This search covers 9 crystals of space group P4/mmm. The aim is a net spin moment per atom of 0.170 μB, within 0.030 μB, calculated with WC in FLEUR MaX-R8.1, one crystal after another. Before these calculations, another method, r2SCAN, relaxes the crystal structures.

Earlier calculations supply the density of states near the Fermi level of the candidates. They appear in the following table.

```json
[
  {"candidate": "MnGa2", "DOS within 0.2 eV of the Fermi level (states/eV per atom)": 0.4},
  {"candidate": "Mn5Al4Ga", "DOS within 0.2 eV of the Fermi level (states/eV per atom)": 1.1},
  {"candidate": "MnIn2", "DOS within 0.2 eV of the Fermi level (states/eV per atom)": 0.8},
  {"candidate": "MnAl2", "DOS within 0.2 eV of the Fermi level (states/eV per atom)": 0.5},
  {"candidate": "ZrRuPb2O6", "DOS within 0.2 eV of the Fermi level (states/eV per atom)": 0.4},
  {"candidate": "Sr2ZrRuO6", "DOS within 0.2 eV of the Fermi level (states/eV per atom)": 0.3},
  {"candidate": "Mn4Al5Co", "DOS within 0.2 eV of the Fermi level (states/eV per atom)": 0.5},
  {"candidate": "Ba2TiRuO6", "DOS within 0.2 eV of the Fermi level (states/eV per atom)": 0.4},
  {"candidate": "Mn4In5Ni", "DOS within 0.2 eV of the Fermi level (states/eV per atom)": 0.7}
]
```

The choice follows a trend from earlier results: in crystals of space group P4/mmm, the density of states near the Fermi level and net spin moment per atom mostly rise together, so a higher density of states near the Fermi level points to a larger net spin moment per atom.

First candidate: Mn4In5Ni. Its net spin moment per atom comes out at 1.324 μB. We need a lower value and turn to Sr2ZrRuO6, with a lower density of states near the Fermi level of 0.3 states/eV per atom. It returns 0.186 μB. We stop at Sr2ZrRuO6, whose value of 0.186 μB meets the target. The search takes two runs.